This page tracks a search among 13 crystals that contain tellurium. The goal is a volume per atom of 21.470 Å³, give or take 0.400 Å³. Candidates are calculated one by one with PBE+D3(BJ) in GPAW. Each candidate comes with a known mean atomic mass, shown here.

| candidate | structure | mean atomic mass (u) |
|---|---|---|
| MoTeSe | P-6m2 | 101 |
| NbTeSe | P3m1 | 100 |
| NbTe2 | P6_3/mmc | 116 |
| Bi4Te3Se3 | P2/m | 146 |
| ZnPbTe2 | P6_3mc | 132 |
| Ga4Te2SeS | P3m1 | 81 |
| TiMoTe4 | Pmn2_1 | 109 |
| TaVTe4 | P2/m | 124 |
| ReWTeSe3 | P3m1 | 122 |
| BiSbTe2Se | Cm | 133 |
| TiTeSe | P3m1 | 85 |
| ZrHfTiTe6 | P3m1 | 120 |
| SnTe2 | CdI2 type | 125 |

For crystals that contain tellurium, earlier results link mean atomic mass and volume per atom. A higher mean atomic mass usually means a larger volume per atom. The choice follows that link.

The search begins with Bi4Te3Se3, which gives 30.791 Å³. Since the value is too high, we look for a lower mean atomic mass. MoTeSe has 101 u. It gives 21.724 Å³. This crystal matches the target within the tolerance. The search is done.